Which of 9 crystals of four elements has a density of 7.3 g/cm³, within 0.1 g/cm³? This is found by calculations with MACE-MPA-0 in MACE, one candidate at a time. Known values of mean atomic mass are given for all candidates in the following table.

| candidate | mean atomic mass (u) |
|---|---|
| La2YAlO6 (P3m1) | 49.0 |
| LaScIn2O6 (R32) | 51.0 |
| La2AlRuSe6 (P4/mmm) | 88.0 |
| CaRhSO2 (P4/mmm) | 41.4 |
| Ca2NbBiO6 (Amm2) | 47.8 |
| Zn4GaInO7 (P6_3/mmc) | 42.9 |
| ScAlIn2N4 (Pmmm) | 44.7 |
| ZrHfMoN3 (Imm2) | 67.9 |
| Ti2Mo2CN (Pm) | 52.3 |

Earlier results are available for crystals of four elements. They show that those with a higher mean atomic mass mostly have a higher density, and the candidates are chosen accordingly. For La2YAlO6, taken first, a density of 5.7 g/cm³ is found. Too low a value is found. Next comes ZrHfMoN3, whose mean atomic mass is higher, at 67.9 u. The result is 9.4 g/cm³. From a straight line through the last two results, about 57.2 u is expected for the mean atomic mass. Ti2Mo2CN is nearest among those left, with 52.3 u. It gives 7.1 g/cm³. The search ends without a match. From the results so far and the search rule, the wanted crystal should have a mean atomic mass between 52.3 u and 67.9 u. No untried candidate falls in this range. The closest result was obtained for Ti2Mo2CN, at 7.1 g/cm³.